At which share of Te replaced by S does the transverse speed of sound of ZnTe (zinc blende) reach 2.578 km/s, within 0.040 km/s? We answer this with PBEsol calculations in VASP. We can run the calculation only at 0, 25, 50, 75 and 100 %.

We start the search at 0 %, which gives 2.066 km/s. With the first run at the outermost setting and its value too low, all remaining settings lie on a single side. The calculation therefore continues with 50 %, which yields 2.325 km/s. Drawing a straight line through the last two results, we expect the target at about 99 %. The nearest setting we can use is 100 %, which yields 2.864 km/s. A straight line through the last two runs reaches the target at about 73 %. The nearest available setting is 75 %, and it gives 2.559 km/s. With this value inside the tolerance, the search stops. It takes four runs in all.